# Tuning the Grüneisen parameter of Mo (bcc) by pressure

At which pressure does the Grüneisen parameter of Mo (bcc) come to 1.531, within 0.005? We answer this with PBEsol calculations in VASP. Runs are available at 0, 2.5, 5 and 7.5 GPa and at no other setting.

The first run, at 2.5 GPa, gives 1.595. Too high so far. Lacking a direction from a single run, we calculate at 5 GPa and obtain 1.564. A straight line through the two latest points meets the target near 7.7 GPa. At 7.5 GPa, the closest available setting, we obtain 1.534. That meets the target of 1.531 within the tolerance, and the search stops after three runs.